# Which of the point defects in crystals that contain germanium has the wanted change in volume per atom

The search covers 11 point defects in crystals that contain germanium, looking for a change in volume per atom of -0.59 % give or take 0.08 %. Each candidate is calculated in turn, with rVV10 in the unnamed code.

The table lists the distance to the site's neighbours for each candidate, taken from earlier calculations.

| candidate | crystal structure | defect | mean distance to neighbours (Å) |
|---|---|---|---|
| GeSnO2 | P4/nmm | F-doped, cell of 32 atoms | 2.3122 |
| Ge3SnSe3S | Pm | As-doped, cell of 32 atoms | 2.6750 |
| GeS2 | P4_2/nmc | Zn-doped, cell of 24 atoms | 2.3272 |
| GeSnTe2 | Pmn2_1 | 12.5% Bi | 3.0587 |
| YGe2SbTe5 | P3m1 | 25% Pb | 3.2605 |
| Sc2GeTe2Se2 | R3m | Br-doped, cell of 28 atoms | 2.8106 |
| Ge2Sb2Te5 | P-3m1 | 7.14% Pb | 3.2423 |
| Ga2GeSb2Te7 | P3m1 | Pb-doped, cell of 48 atoms | 3.1807 |
| GeBiTe3 | P-31m | Pb-doped, cell of 30 atoms | 3.2678 |
| GeSnBi4Te8 | C2/m | P-doped, cell of 28 atoms | 2.7833 |
| GeSnSeS | Pm | Ga-doped, cell of 32 atoms | 2.5458 |

Among point defects in crystals that contain germanium, a larger distance to the site's neighbours has mostly gone with a larger change in volume per atom in earlier results. The search uses this as a guide, within point defects in crystals that contain germanium.

1. Starting with GeSnTe2 with 12.5% Bi, the result is -0.76 %.
2. Since the value is too low, Ge2Sb2Te5 with 7.14% Pb is chosen for its larger distance to the site's neighbours of 3.2423 Å. Its result is -0.62 %.

This crystal is the one sought. The search is complete after two runs.